Sought: one of 10 crystals that contain copper with an elastic constant C33 of 146 GPa, within 8 GPa. Candidates are calculated one at a time with MACE-MPA-0 in MACE 0.3.16. Earlier calculations provide the volume per atom listed below for each candidate.

```
candidate    structure  volume per atom (Å³)
HfCu2GeO4        P-3m1                 13.19
Al4CuAg           I422                 16.44
CuRu              P3m1                 13.14
ZrTaCu            I4mm                 17.64
Ga3CuAs2Se2      P-4m2                 23.26
CuIr2           I4/mcm                 13.74
CoNiCu3Pt         P3m1                 12.49
CdCu2SiO4        P-3m1                 12.11
ScGaCu2O4        P-3m1                 12.42
Co3Cu3Sb2        P-4m2                 13.54
```

Among crystals that contain copper, those with a larger volume per atom have mostly had a lower elastic constant C33 in earlier results, and the search uses this.

The first candidate is Ga3CuAs2Se2, with an elastic constant C33 of 78 GPa. The value lies below the target, so ZrTaCu is chosen for its smaller volume per atom, 17.64 Å³. It yields 144 GPa. The result is within the tolerance. This crystal is the one sought, found after two runs.